**Setting the density of Ti7NiSi8 (Pm) by biaxial strain in the (001) plane**

This search uses PBEsol in VASP 6.6.1 to find out at which biaxial strain in the (001) plane the density of Ti7NiSi8 (Pm) comes to 4.561 g/cm³, within 0.006 g/cm³. For this, the options are -2.25, -1.5, -0.75 and 0 %, with nothing outside that list.

At 0 %, the first result is 4.520 g/cm³.

The value so far is too low. Since stretching a crystal usually lowers its density, the next run uses −1.5 %, which gives 4.600 g/cm³.

A linear estimate from the last two runs points to about −0.77 %. The closest setting we can use is −0.75 %, and it gives 4.559 g/cm³.

That is within tolerance of the target, so the search stops here after three runs.